## Target bulk modulus of MgAg (CsCl type) by varying the share of Mg replaced by Cd

Question: which share of Mg replaced by Cd gives MgAg (CsCl type) a bulk modulus of 73.3 GPa, to within 1.0 GPa? Runs with VASP at the PBEsol level settle it. No setting other than 0, 25, 75 and 100 % can be run.

Starting at 75 %, we obtain 91.5 GPa.

The value is too high. With only one point, the direction is unclear, so we try 0 %, which gives 72.7 GPa.

The result is within tolerance, which ends the search after two runs.